At which biaxial strain in the (110) plane does the density of FeCo2Pd (P4mm) come to 9.293 g/cm³, within 0.010 g/cm³? This is determined by calculations with EAM in LAMMPS. Calculations are restricted to the settings 0, +1.2, +2.4 and +3.6 %.

At +1.2 %, the first calculation yields 9.386 g/cm³. The result so far is too high, and stretching a crystal usually lowers its density. On that basis the search continues with +2.4 %, which returns 9.319 g/cm³.

The last step went the right way but not far enough. The next run, at +3.6 %, gives 9.270 g/cm³. Outcome: no setting found. The results for the neighbouring settings +2.4 % and +3.6 % enclose the target, 9.293 g/cm³, but each lies outside the tolerance. Of the two, +3.6 % comes closest with 9.270 g/cm³, and interpolating linearly gives the target at roughly +3.0 %.